At which biaxial strain in the (001) plane does TiAl (P4/mmm) reach a c-axis Drude plasma energy of 4.502 eV, within 0.020 eV? We answer that by running PBE calculations in VASP. We can only run it at -1.5, 0, +1.5 and +3 %, so those are the settings to pick from.

The first run, at 0 %, gives 4.445 eV. That's too low, and from one run we can't tell which way to go, so we try +3 %. It gives 4.278 eV. From a straight line through the last two runs, the target should be around -1.0 %. We run at -1.5 %, the nearest available setting, and get 4.535 eV. No available setting hits the target. The results for -1.5 % and 0 %, which are next to each other, lie on either side of 4.502 eV, but both fall outside the tolerance. The closest is -1.5 %, with 4.535 eV. Linear interpolation between them gives about -0.9 %.